# Finding the pressure that gives TaAl3 (I4/mmm) the volume per atom we want

We want to find the pressure at which TaAl3 (I4/mmm) has a volume per atom of 15.3 Å³, give or take 0.1 Å³. To get there, we run PBEsol in Quantum ESPRESSO 7.5. The runs are limited to 0, 3, 6 and 9 GPa, with nothing in between.

The first run, at 0 GPa, gives 15.6 Å³.

So far the result is too high. The physics helps here: pressure lowers the volume per atom. Following that, we pick 3 GPa, which comes out at 15.2 Å³.

This is close enough to 15.3 Å³, within the tolerance, so the search is done after two runs.

Interpolated between the runs, the setting for exactly 15.3 Å³ would be around 2.25 GPa.